We want to find the share of Y replaced by Ti at which the density of YN (rock salt) reaches 5.665 g/cm³, within 0.020 g/cm³. We answer this with calculations using PBEsol in VASP 6.6.1. The runs are limited to 0, 25, 50, 75 and 100 %.

We begin with a run at 100 %. It gives 5.521 g/cm³. The search started at one end of the range, and the result was too low. That leaves only the settings on one side. I chose 50 % for the next run. The result was 5.785 g/cm³. The last two runs give a linear estimate of about 73 %. The nearest available setting is 75 %. It gives 5.668 g/cm³. This is within the tolerance, and the search is finished.